The minimum direct gap of 13 films that contain oxygen is calculated one by one with r2SCAN in VASP until one comes to 2.62 eV within 0.10 eV.

Earlier calculations provide the mean nearest-neighbour distance for all candidates, as shown here.

```
candidate      crystal structure    film  mean nearest-neighbour distance (Å)
CsClO4(001)                F-43m  12.1 Å                               1.7561
MgZnO2(11-20)              P-6m2   3.5 Å                               1.9318
ZnSnO3(0001)                 R-3   9.4 Å                               1.9775
SiGeO4(100)                 Cmmm  12.3 Å                               1.7661
Ge2N2O(110)               Cmc2_1   9.8 Å                               1.7725
Sr2MgWO6(100)               I4/m  11.0 Å                               2.0069
BaO(001)               rock salt  13.7 Å                               2.6572
TiGeO4(010)                 Cmmm   9.6 Å                               1.8809
MgO(001)               rock salt  12.6 Å                               2.0917
SiO2(110)                  I-42d   7.1 Å                               1.5731
Ag4WO4(001)               I4/mmm   9.7 Å                               2.1108
TaAlO4(001)                 P2/c   4.9 Å                               1.8299
PbSO3(010)                P2_1/m  10.6 Å                               1.7173
```

Within films that contain oxygen, earlier data link a larger mean nearest-neighbour distance with a smaller minimum direct gap in most cases. This guides the choice, and the rule is not applied beyond films that contain oxygen. The first candidate is TaAlO4(001), with a minimum direct gap of 3.18 eV. Above target, so a larger mean nearest-neighbour distance is needed. MgZnO2(11-20), at 1.9318 Å, gives 3.32 eV. The result for MgZnO2(11-20) moved away from the target, against the rule of thumb, so the mean nearest-neighbour distance is not all that counts. The search continues. The next candidate, MgO(001), has a larger mean nearest-neighbour distance of 2.0917 Å and gives 4.33 eV. Contrary to the rule of thumb, MgO(001) moves the result away from the target, which shows that the mean nearest-neighbour distance is not the only factor. The search continues. The next candidate, BaO(001), has a larger mean nearest-neighbour distance of 2.6572 Å and gives 2.58 eV. This crystal is the one that was looked for. No further candidates are checked.